**Screening crystals of space group P3m1 for a specified transverse speed of sound**

With MACE-MPA-0 in MACE, 9 crystals of space group P3m1 are calculated one at a time until a transverse speed of sound within 0.1 km/s of 3.8 km/s is found.

For each candidate, the mean nearest-neighbour distance is already available from previous calculations, as follows.

```
candidate,mean nearest-neighbour distance (Å)
Mg3ZnO4,1.99
AlIn3Sb3N,2.55
Mg2SeS,2.50
V2Si3C5,1.91
V3CrMoN5,2.07
HfTi3Al2C2,2.32
ZrTiCrN3,2.12
InNi2AgSb,2.62
Hg6TeSe4S,2.70
```

For crystals of space group P3m1, previous results show that the transverse speed of sound is mostly lower where the mean nearest-neighbour distance is larger. The next candidate is chosen with this in mind.

The calculation of Hg6TeSe4S, as first candidate, yields 1.3 km/s. Too low. Moving to a smaller mean nearest-neighbour distance, the search takes ZrTiCrN3, whose mean nearest-neighbour distance is 2.12 Å, and obtains 4.2 km/s. Above target. Next: Mg2SeS, larger mean nearest-neighbour distance (2.50 Å). Result: 2.5 km/s. The result falls short of the target. The next candidate therefore has a smaller mean nearest-neighbour distance: HfTi3Al2C2 (2.32 Å), which gives 3.9 km/s. This crystal meets the target of 3.8 km/s, which concludes the search after four runs.